The question here is which of 14 crystals that contain hafnium reaches a formation energy of -3.243 eV/atom, give or take 0.100 eV/atom. We calculated the formation energy one candidate at a time, using LDA in SIESTA. From earlier calculations we already know the mean nearest-neighbour distance for every candidate. These values are shown here:

```
candidate,structure,mean nearest-neighbour distance (Å)
Zr2Hf2N3,R3m,2.2309
Hf2MoSnS8,P3m1,2.4977
Hf3VAlSi3,Pm,2.5155
HfTi2N,Cmmm,2.0829
HfTiPb2O6,I4mm,2.0684
Hf4CN,P2/c,2.2012
HfTiB2,P2_1/m,2.1138
Zr3HfCN3,Pm-3m,2.2742
HfVW,Imma,2.7298
HfSi4Ge4C,R3m,2.2492
HfNb3O8,C2/m,2.0228
HfTiPb2O6,P4/mmm,2.1203
HfCdO3,R3c,2.0629
HfGeO4,Cmmm,1.9350
```

To pick candidates, we used a trend from earlier results for crystals that contain hafnium. There, a larger mean nearest-neighbour distance mostly comes with a higher formation energy. First we calculated HfTi2N: -1.370 eV/atom. The result is too high. HfNb3O8, with a mean nearest-neighbour distance of 2.0228 Å, is a candidate with a smaller mean nearest-neighbour distance, and it gives -3.284 eV/atom. This crystal fits the target of -3.243 eV/atom, and the search ends after two runs.